In this section, the pressure was sought at which the lattice parameter a of ZrTiO4 (P-4m2) reached 3.494 Å to within 0.004 Å. The runs were made with r2SCAN in VASP. No settings other than 0, 5, 10 and 20 GPa could be used for the runs.

A first run was made at 10 GPa. It gave 3.455 Å.

Because pressure usually shortens the lattice parameters, and the value up to this point was too low, 5 GPa was taken as the next setting. It yielded 3.474 Å.

By a linear estimate through the last two points, the target lay at about -0.3 GPa. At 0 GPa, the nearest setting that could be used, the result was 3.495 Å.

With this value inside the tolerance, the search was complete after three runs.